Calculations with PBEsol, performed in GPAW 26.7.0, are used to determine the thickness of a film with (110) faces at which the mean nearest-neighbour distance of PtRh (P4/mmm) equals 2.678 Å to within 0.001 Å. Within this study, a crystal can be evaluated at 3.8, 5.8, 7.7 and 9.6 Å only.

Starting at 5.8 Å, one obtains 2.675 Å.

The value is too low. Since one run alone does not indicate the direction, a further calculation is performed at 3.8 Å. It yields 2.624 Å.

Since the last change led away from the target, 7.7 Å, on the other side, is tried next and gives 2.678 Å.

This agrees with the target of 2.678 Å within the tolerance, and the search ends after three runs.